## Finding a target band gap among crystals that contain silicon

Candidates come from a set of 12 crystals that contain silicon, and PBE calculations in the unnamed plane-wave code give the band gap of each in turn until one reaches 0.40 eV, within 0.10 eV. Earlier calculations provide the following values of the mean nearest-neighbour distance for the candidates.

```
candidate    structure  mean nearest-neighbour distance (Å)
SiGe2Pb3C6        P31m                                2.017
Si9Ge5             R3m                                2.391
W3MoSi8           Cmmm                                2.609
Si5PbN8             Pm                                1.773
MgZn2Si3N6        P31m                                1.791
Si2GeC          P6_3mc                                2.050
Ge2SiN4         spinel                                1.867
FeCoSi4           R-3m                                2.326
V3WSi8            Immm                                2.556
PtRu3Si2Ge2       Amm2                                2.495
Zr2HfSiO8         Amm2                                1.922
Zr3SiO8           Pmm2                                1.907
```

The search draws on earlier results for crystals that contain silicon, which show that a larger mean nearest-neighbour distance mostly comes with a smaller band gap.

For the first candidate, MgZn2Si3N6, the calculation yields a band gap of 0.93 eV. The result lies above the target. We move to a larger mean nearest-neighbour distance and take Zr2HfSiO8 (1.922 Å), which yields 3.54 eV. For Zr2HfSiO8, the rule of thumb fails: the result moves away from the target. The mean nearest-neighbour distance is therefore only a rough guide, and we keep searching. Since the value is too high, the next choice is W3MoSi8, with a larger mean nearest-neighbour distance of 2.609 Å. The calculation returns 0.00 eV. The last two results suggest, by a linear estimate, a mean nearest-neighbour distance of about 2.531 Å, so the next candidate is V3WSi8 (2.556 Å). Its result is 0.00 eV. Since the value is too low, the next choice is PtRu3Si2Ge2, with a smaller mean nearest-neighbour distance of 2.495 Å. The calculation returns 0.00 eV. Too low, so we turn to Si9Ge5, whose mean nearest-neighbour distance of 2.391 Å is smaller. It gives 0.41 eV. With this result, the crystal matches the target, and the search finishes.